Using SCAN in VASP, I searched for the biaxial strain in the (001) plane at which the strain normal to the plane of GaP (zinc blende) equals -1.02 %, within a tolerance of 0.20 %. As it stands, we can compute results at -2.4, -1.2, +1.2 and +2.4 % and at no other settings.

At -1.2 %, the first calculation gave 0.83 %. With the result too high, I relied on the fact that a crystal that is stretched in a plane usually gets thinner across it. That points towards +1.2 %, which gave -0.94 %. As this is within the tolerance, no further runs were needed. The search took two runs in total.